## Selecting a crystal by surface energy from films with (010) faces

Among 9 films with (010) faces, which one reaches a surface energy of 0.49 J/m² within 0.10 J/m²? PET-MAD-S 1.6 calculations in UPET 0.3.1 test one candidate at a time.

From earlier calculations, the candidates have the following values of mean nearest-neighbour distance:

| candidate | crystal structure | film | mean nearest-neighbour distance (Å) |
|---|---|---|---|
| In2SbAs(010) | Cm | 20.1 Å | 2.6841 |
| Ga3In2P5(010) | Cm | 8.0 Å | 2.3768 |
| Nb2V2CN3(010) | Cm | 4.6 Å | 1.9900 |
| IrWO4(010) | Cmmm | 10.1 Å | 1.9544 |
| CsPbBr3(010) | Pnma | 9.1 Å | 2.9754 |
| HfTi3N2(010) | Amm2 | 13.9 Å | 2.0848 |
| LiAg3Br4(010) | C2/m | 8.2 Å | 2.5810 |
| ZrTiSi2(010) | Pmn2_1 | 6.8 Å | 2.4962 |
| SiGeO4(010) | Cmmm | 9.2 Å | 1.7940 |

Earlier results for films with (010) faces show that those with a larger mean nearest-neighbour distance mostly have a lower surface energy. This guides the choice among the candidates.

Starting with ZrTiSi2(010), the result is 2.66 J/m². The result is too high. A crystal with a larger mean nearest-neighbour distance follows, In2SbAs(010) at 2.6841 Å, and gives 0.49 J/m². The result lies within the tolerance, so this crystal is the one sought. The search took two runs.